We want to find, among 9 lead-doped crystals that contain selenium, one whose change in volume per atom is −0.369 % to within 0.070 %. Each candidate is calculated in turn with PBE+D3(BJ) in the unnamed code. We begin from the distance to the site's neighbours of each candidate, known from earlier calculations and shown in the table below.

| candidate | crystal structure | defect | mean distance to neighbours (Å) |
|---|---|---|---|
| Bi3SbTe3Se3 | Cm | Pb-doped, cell of 30 atoms | 3.121 |
| Al8Se7S | Cm | Pb-doped, cell of 32 atoms | 2.781 |
| Ga3InSe3S | P3m1 | Pb-doped, +2% biaxial strain in the (0001) plane, cell of 32 atoms | 2.780 |
| BiSbTe2Se | Cm | Pb-doped, cell of 30 atoms | 3.147 |
| Bi3SbTe5Se | P1 | Pb-doped, cell of 30 atoms | 3.153 |
| Sb2TeSeS | P2/m | Pb-doped, cell of 40 atoms | 3.080 |
| Ga3InSe2S2 | P3m1 | Pb-doped, cell of 32 atoms | 2.704 |
| BiSb3Te5Se | R3m | Pb-doped, cell of 40 atoms | 3.164 |
| Sb4Te3Se3 | Pm | Pb-doped, cell of 40 atoms | 3.122 |

Earlier results help here. Among lead-doped crystals that contain selenium, those whose distance to the site's neighbours is larger mostly have a change in volume per atom that is smaller, and this guides the choice.

A first calculation for Pb-doped Bi3SbTe5Se yields a change in volume per atom of −0.777 %.

Since the result is too low, we move to Pb-doped Bi3SbTe3Se3, whose distance to the site's neighbours of 3.121 Å is smaller. Its result is −0.354 %.

The result agrees with −0.369 % within the tolerance, so this is the crystal that was sought.